Problem: at which biaxial strain in the (010) plane does the electronic permittivity of ZrHf2TiO8 (Cmmm) reach 5.498, within 0.003? We answer this with PBEsol calculations in VASP. Calculations are available only at the following settings: -2.4, -1.2, 0, +1.2 and +2.4 %.

We begin at 0 % and obtain 5.521. This is too high. With one point we cannot tell which way to go, so a second run is made at +1.2 %. It gives 5.546. From a linear estimate based on the last two results, the target lies near −1.1 %. At −1.2 %, the closest setting, the result is 5.505. That step went the right way but not far enough, so the next run is at −2.4 %, further on. It gives 5.497. With this result inside the tolerance, the search ends after four runs. By interpolation, the setting for exactly 5.498 is about −2.25 %.

Below, the runs just described are set out in the order they were performed.

| strain (%) | electronic relative permittivity |
|---|---|
| 0 | 5.521 |
| 1.2 | 5.546 |
| −1.2 | 5.505 |
| −2.4 | 5.497 |